### Screening crystals that contain bismuth for a target formation energy

I was looking for one among 16 crystals that contain bismuth with a formation energy of -0.54 eV/atom, to within 0.08 eV/atom. Each candidate was calculated in turn in VASP using PBE+U.

Here is the mean atomic mass for each candidate, which was known beforehand.

```
candidate    structure  mean atomic mass (u)
Sr2FeBiO6       I4/mmm                 53.61
MnPdBi2O6         C2/c                 67.53
Fe3BiO6           Cmcm                 47.25
K3V2BiO8         P-3m1                 39.73
Gd4Tb8Co5Bi       Immm                133.56
Ni4B3BiO10          Cm                 35.34
VMnBiO5            P-1                 49.36
Ba2CoBiO6       I4/mmm                 63.86
Gd5NiBi3      P6_3/mcm                163.54
Y3Mn4BiO14        R-3m                 41.79
Eu2PbBi2          Ibam                185.82
V3BiO4F6        I4/mmm                 38.56
Sr2NiBi2O6        Cmce                 67.99
Ga2Fe2Bi2O9       Pbam                 54.21
Eu2Pd4Bi5       P2_1/m                161.32
Mn5Co2BiO12       C2/m                 39.68
```

Earlier results for crystals that contain bismuth showed that those with a higher mean atomic mass mostly had a higher formation energy, so I used that to guide the choice.

First I calculated Ba2CoBiO6. Its formation energy was -2.12 eV/atom. That was too low, so I took a crystal with a higher mean atomic mass next: Gd5NiBi3, with a mean atomic mass of 163.54 u. It gave -0.69 eV/atom. The last two points, on a straight line, pointed to a mean atomic mass of about 174.00 u. Among the remaining crystals, Eu2PbBi2 with 185.82 u was closest. It gave -0.53 eV/atom. That matched the target of -0.54 eV/atom within the tolerance, which made this crystal the answer.